Among 15 crystals that contain aluminium, a crystal with a band gap of 1.327 eV, within 0.100 eV, is sought. Each band gap comes from an AM05 calculation in VASP, done one candidate after another. Before these calculations, all structures were relaxed with r2SCAN. Below, the known mean atomic mass is given for each candidate.

<table>
<tr><th>candidate</th><th>mean atomic mass (u)</th></tr>
<tr><td>Al2InB3Sb6 (Cm)</td><td>78</td></tr>
<tr><td>AlGa2In2P5 (R3m)</td><td>55</td></tr>
<tr><td>La2LuAlO6 (P4/mmm)</td><td>58</td></tr>
<tr><td>Al2GaCd3Bi3Te3 (Cm)</td><td>123</td></tr>
<tr><td>Ti2AlN (P6_3/mmc)</td><td>34</td></tr>
<tr><td>ScAlO3 (R3c)</td><td>24</td></tr>
<tr><td>AlI3O9 (P6_3)</td><td>42</td></tr>
<tr><td>Al3InAs4 (Amm2)</td><td>62</td></tr>
<tr><td>SrAl2PbO6 (I-42m)</td><td>44</td></tr>
<tr><td>La2ScAlSe6 (Fm-3m)</td><td>82</td></tr>
<tr><td>AlCdBiTe (R3m)</td><td>119</td></tr>
<tr><td>SrHfAl2O6 (I-42m)</td><td>42</td></tr>
<tr><td>Al3Ga3In2As8 (C2)</td><td>70</td></tr>
<tr><td>AlBiAsP (R3m)</td><td>85</td></tr>
<tr><td>La2AlBiO6 (P4/mmm)</td><td>61</td></tr>
</table>

The choice is guided by earlier results for crystals that contain aluminium: those with a higher mean atomic mass mostly have a smaller band gap.

1. For the first candidate, Al3InAs4, the result is 1.158 eV.
2. La2LuAlO6 follows, as its mean atomic mass of 58 u is lower and the last result was too low. The result is 1.283 eV.

This matches the target of 1.327 eV within the tolerance, and after two runs the crystal sought has been found.